Calculations with HSE06, run in the unnamed plane-wave code, are used to find the strain along [001] under uniaxial stress that gives Be4CdTe5 (I-4m2) a minimum direct gap of 2.51 eV within 0.01 eV. The available settings are limited to -1.6, -0.8, 0, +0.8 and +1.6 %, and no runs can be made at other values.

At 0 %, the first calculation yields 2.48 eV. As the value is below the target and one run cannot show the direction, the next run is at +0.8 %. The result is 2.51 eV. The target is 2.51 eV, and this result falls within the tolerance. The search ends after two runs.